The question is which of 12 crystals that contain zinc has an effective hole mass within 0.01 mₑ of 0.47 mₑ. Calculations with RPBE in GPAW are made for one candidate after another.

Earlier calculations give the band gap of every candidate. These values are collected in the table below.

| candidate | band gap (eV) |
|---|---|
| ZnTe (zinc blende) | 1.065 |
| LiZnP (half-Heusler) | 1.421 |
| Zn3TeSeS (P3m1) | 0.412 |
| Li4Zn4As3P (P-43m) | 0.691 |
| MgZn3Te4 (P-43m) | 1.257 |
| LiZnAs (half-Heusler) | 0.477 |
| Li2Zn2AsP (P-4m2) | 0.900 |
| MgZnTe2 (P-4m2) | 1.517 |
| ZnBeS2 (P-4m2) | 3.233 |
| CdZnS2 (P-4m2) | 1.427 |
| Li4Zn4AsP3 (P-43m) | 1.116 |
| Mg3ZnTe4 (P-43m) | 1.855 |

Within crystals that contain zinc, earlier results show a trend. Those whose band gap is larger mostly have an effective hole mass that is larger. This trend guides which candidate is taken next.

Beginning with ZnTe, the calculated effective hole mass is 0.18 mₑ.

Since the result is too low, Mg3ZnTe4 is chosen next for its larger band gap of 1.855 eV. It yields 0.37 mₑ.

A result that is too low calls for a larger band gap. The candidate ZnBeS2 has 3.233 eV. It yields 0.47 mₑ.

The target was 0.47 mₑ, and this result lies within the tolerance. This crystal is therefore the one that was sought.